I searched for the pressure at which the density of IrSi (Pnma) is 12.87 g/cm³, give or take 0.04 g/cm³, using MACE-MPA-0 in MACE 0.3.16. Runs are possible at 0, 2.5, 5, 7.5 and 10 GPa and at no setting in between.

Starting at 7.5 GPa, the calculation gave 13.27 g/cm³. With the current value too high, and given that pressure raises the density, the sensible next step was 2.5 GPa. It produced 12.90 g/cm³. This lands close enough to the target of 12.87 g/cm³, and the search ended after two runs.